### Screening crystals of space group P4_2/mnm for a given Grüneisen parameter

The task is to pick out, from 9 crystals of space group P4_2/mnm, a crystal whose Grüneisen parameter is -0.069 within 0.009. Candidates are run one after another with r2SCAN in VASP.

Previously calculated shear modulus per candidate:

```
candidate,shear modulus (GPa)
AlAs,23.2
CdO,11.9
MgO,41.3
Ge,38.2
AlN,108.2
BeO,138.2
GaP,42.3
InP,23.7
GaN,89.0
```

Within crystals of space group P4_2/mnm, earlier results suggest that a higher shear modulus mostly means a larger Grüneisen parameter. Candidates picked with that in mind.

Started with AlAs. Its Grüneisen parameter comes out at 0.550. Since the last result is too high, tried CdO (a lower shear modulus, 11.9 GPa) and got -0.069. Match found: this is the crystal that was looked for. Search closed.